**The formation energy across crystals that contain tin and the search for a target value**

Among 12 crystals that contain tin, which one reaches a formation energy of −1.519 eV/atom, within 0.080 eV/atom? We calculate the formation energy with SevenNet-l3i5 in SevenNet, candidate by candidate. The volume per atom of every candidate is known from earlier calculations. Here they are.

```
candidate,volume per atom (Å³)
SiGe2SnO8 (P2),9.8
HfSnS3O (Cm),21.4
ZnSnO3 (Pnma),11.5
Si2GeSnSe8 (Imm2),24.2
Sr2RuSnO6 (C2/m),13.3
Ag3Pd3Sn2 (Pmm2),17.7
Si3Sn (P2/m),23.7
Ge3SnO8 (P2),10.2
La2SnPbO6 (P4/mmm),15.9
Sn4Se7S (C2),34.0
SnPb3Te4 (Pm-3m),34.8
InCu5Sn2 (Pmm2),16.6
```

The trend holds within crystals that contain tin. Earlier results link a larger volume per atom to a higher formation energy in most cases. So the volume per atom guides the choice.

We calculate Ag3Pd3Sn2 first. Its formation energy is −0.287 eV/atom.

The result is too high. SiGe2SnO8 has a smaller volume per atom, namely 9.8 Å³. It comes out at −1.761 eV/atom.

The linear estimate from the last two results is a volume per atom of about 11.1 Å³. Among the remaining candidates, ZnSnO3 is nearest, with 11.5 Å³. The result is −1.481 eV/atom.

The target was −1.519 eV/atom. This crystal meets it, so the search stops here.